# Selection of a crystal by maximum zone-centre phonon frequency without LO shift among crystals that contain zirconium

Target: a maximum zone-centre phonon frequency without LO shift of 786.3 cm⁻¹, within 20.0 cm⁻¹. Candidates: 14 crystals that contain zirconium. Method: PET-OMat-S in UPET, one candidate per run.

Values of bulk modulus for each candidate, from earlier calculations, are listed below.

```
candidate   structure  bulk modulus (GPa)
Zr2VPd3Si3       Amm2                 158
ZrNbMoC2          R3m                 207
ZrTa3C4          Pmm2                 247
ZrHfAl2Fe2      P-62m                 135
Zr3MoSi4           Pm                 152
ZrNb7N8          P2/m                 277
ZrN         rock salt                 239
Zr2TaMoB8        Pmmm                 257
ZrHf2TaSi8       C222                 140
ZrHf2CN2        P-3m1                 240
ZrTi9Ge6         Amm2                 124
Zr2Hf3CrN6       P2/m                 247
ZrMn2Ru4Mo       R-3m                 209
Zr2Si3C5         P3m1                 163
```

Earlier results show that maximum zone-centre phonon frequencies without LO shift of crystals that contain zirconium mostly rise with their bulk moduli. The choice of candidates follows this.

The first candidate is ZrHf2TaSi8. Its maximum zone-centre phonon frequency without LO shift comes out as 376.7 cm⁻¹.

Below target. Next is Zr2TaMoB8, with a higher bulk modulus (257 GPa). Result: 773.3 cm⁻¹.

The crystal therefore matches the target, and no further candidates are needed.